**Which value of the pressure gives KCl (rock salt) the required bulk modulus**

In this exercise we ask at which pressure the bulk modulus of KCl (rock salt) reaches 37 GPa, within 2 GPa. We answer it with PET-OMAD-S calculations in UPET. The available settings are limited to 0, 2, 4 and 8 GPa.

As a starting point we take 0 GPa, which gives 18 GPa.

We began at one end of the range and got a value below the target. The search can only continue in one direction now. Trying 4 GPa gives 37 GPa. That is close enough to the target of 37 GPa, and we can stop.